Goal: a band gap of 0.87 eV, within 0.06 eV. Candidates: 12 sheets that contain indium. Method: PBEsol in GPAW, one candidate per run. The table below gives the mean nearest-neighbour distance for each candidate. The values come from earlier calculations.

| candidate | mean nearest-neighbour distance (Å) |
|---|---|
| In2Si2Te5S | 2.46 |
| ScInSb2S6 | 2.56 |
| GaIn2Bi3Te3Se6 | 2.81 |
| Ga2In4Se3S3 | 2.48 |
| In2SbCl | 2.83 |
| InSiTeS2 | 2.32 |
| In3Sb3Te3Se4S2 | 2.76 |
| Al2GaIn3S6 | 2.41 |
| Al3GaIn2Se6 | 2.47 |
| Ga2InTe3 | 2.60 |
| InBiPBr | 2.81 |
| In2BiSbTe3Se3 | 2.77 |

Earlier results for sheets that contain indium show that a larger mean nearest-neighbour distance mostly goes with a smaller band gap. We use this to choose.

First candidate: InBiPBr. Result: 0.00 eV. That is too low. So a crystal with a smaller mean nearest-neighbour distance is next: ScInSb2S6, with 2.56 Å. It gives 0.83 eV. This crystal matches the target. The search ends.